**Films with (10-10) faces: locating a crystal with a chosen electron affinity**

We look among 13 films with (10-10) faces for one with an electron affinity of 1.452 eV, within 0.080 eV. The electron affinity is calculated for one candidate at a time, with HSE06@PBE in GPAW. The crystal structures were relaxed with r2SCAN beforehand.

Earlier calculations provide the following values of band gap.

```
candidate         crystal structure    film  band gap (eV)
Al2GaB3N6(10-10)               P31m   8.6 Å           3.91
AlGa5N6(10-10)                 P31m   4.8 Å           2.57
Pb6Te5Se(10-10)               P-3m1   7.8 Å           1.08
LaYO3(10-10)                    R32   3.5 Å           4.58
GaP(10-10)                 wurtzite  13.3 Å           2.02
Mg3Se2S(10-10)                P-3m1  13.1 Å           1.76
AlAs(10-10)                wurtzite  14.0 Å           2.17
MgTe(10-10)                wurtzite   7.9 Å           3.30
HgSe(10-10)                  P3_121   9.8 Å           1.94
AlInO3(10-10)              P6_3/mmc  11.4 Å           2.96
Cd3TeSe2(10-10)              P6_3mc   7.6 Å           1.76
MgCd5SeS5(10-10)               P31m  18.6 Å           2.51
Mg2SnS3(10-10)                P-3m1   6.6 Å           2.97
```

For films with (10-10) faces, band gap and electron affinity mostly move in opposite directions in earlier results. A larger band gap therefore suggests a smaller electron affinity.

We start with MgCd5SeS5(10-10). It gives 4.175 eV. This is too high, so a crystal with a larger band gap is next: LaYO3(10-10), with 4.58 eV. It gives 1.472 eV. This crystal matches the target of 1.452 eV. No further candidates are needed.